Search among 12 films with (010) faces that contain fluorine for an ionisation energy of 6.601 eV, tolerance 0.100 eV. Each candidate run separately with PBEsol in GPAW. The table lists the mean nearest-neighbour distance for each candidate. These values come from earlier calculations.

```
candidate      crystal structure                              film  mean nearest-neighbour distance (Å)
CdCoF4(010)                 Cmmm                             6.9 Å                                 2.07
SiGe3F(010)                    –  13 Å, H-capped, F at the surface                                 2.15
Sr2Cl3F(010)                   –            13 Å, F at the surface                                 2.70
CaHgF4(010)                 Cmmm                            11.1 Å                                 2.22
Na2CuF4(010)              P2_1/c                             9.2 Å                                 2.01
CaF2(010)                   Pnma                             5.3 Å                                 2.20
ScOF(010)                 P2_1/c                             5.1 Å                                 1.95
BiF3(010)                   Pnma                             7.2 Å                                 2.24
MgCoF4(010)                 Cmmm                             6.6 Å                                 1.95
ZrSiN2F2(010)               Fdd2                             9.8 Å                                 1.75
Si3GeF(010)                    –  13 Å, H-capped, F at the surface                                 2.09
PbF2(010)                   Pnma                             3.9 Å                                 2.28
```

Among films with (010) faces that contain fluorine, earlier results link a larger mean nearest-neighbour distance to a higher ionisation energy in most cases. The choice follows this.

Started with BiF3(010). Got 8.314 eV.

Over target, so smaller mean nearest-neighbour distance next. Candidate ScOF(010), mean nearest-neighbour distance 1.95 Å. Result: 3.823 eV.

Linear estimate for mean nearest-neighbour distance: 2.13 Å. SiGe3F(010) is closest among those left, with 2.15 Å. Value 7.060 eV.

Linear estimate: mean nearest-neighbour distance near 2.12 Å. Nearest remaining candidate is Si3GeF(010), at 2.09 Å. Got 6.807 eV.

From the last two results, a straight line points to a mean nearest-neighbour distance of about 2.04 Å. Ran CdCoF4(010) (2.07 Å): 5.412 eV.

End of search. Going by the results and the rule used, the mean nearest-neighbour distance we want is between 2.07 Å and 2.09 Å. No candidate left to try is in that window. Nearest so far: Si3GeF(010) (6.807 eV).